# Dependence of the band gap of MgO (rock salt) on thickness of a film with (001) faces

At which thickness of a film with (001) faces does the band gap of MgO (rock salt) come to 3.41 eV, within 0.02 eV? The question is addressed by calculations with PBE, carried out in Quantum ESPRESSO. Before these calculations, all structures had been relaxed using PBEsol. Calculations are available only at 4.2, 8.4, 12.6 and 16.8 Å, so the question can be answered only for these settings.

A first calculation is made at 8.4 Å and gives 3.63 eV. Too high a value after one run leaves the direction open, so 12.6 Å is tried next and gives 3.71 eV.

The last step went the wrong way, so the next run is made on the other side, at 4.2 Å. The result is 3.40 eV. This lies within the tolerance, and the search ends.